Using HSE06@PBE in GPAW, we calculate the minimum direct gap of 10 crystals of space group P-6m2 one at a time until one reaches 2.3 eV, within 0.2 eV. The calculations use crystal structures that had already been relaxed with another method, r2SCAN. What we know beforehand is the mean atomic mass of every candidate, listed here:

```
candidate,mean atomic mass (u)
MgCdSe2,74
NaSrCO3F,27
KSrCO3F,29
RbCdCO3F,40
Ca2PBr,48
MgPbSeS,86
Mg2ZnO3,27
RbSrCO3F,36
SiGe,50
InAlN2,42
```

For crystals of space group P-6m2, earlier results indicate that the mean atomic mass and the minimum direct gap mostly move in opposite directions, with a higher mean atomic mass going with a smaller minimum direct gap. We let this guide the search.

We start with KSrCO3F and obtain a minimum direct gap of 6.0 eV. That is too high, so the next candidate should have a higher mean atomic mass: MgCdSe2, with 74 u, which gives 1.4 eV. The result is too low, so we pick SiGe, which has a lower mean atomic mass of 50 u. Its calculation gives 1.1 eV. The result for SiGe moved away from the target, against the rule of thumb, so the mean atomic mass is not all that counts. The search continues nonetheless. Since the result is below the target, we turn to a crystal with a lower mean atomic mass, namely RbCdCO3F (40 u). It gives 3.5 eV. Since the result is above the target, we turn to a crystal with a higher mean atomic mass, namely Ca2PBr (48 u). It gives 2.2 eV. This crystal satisfies the target of 2.3 eV, which ends the search.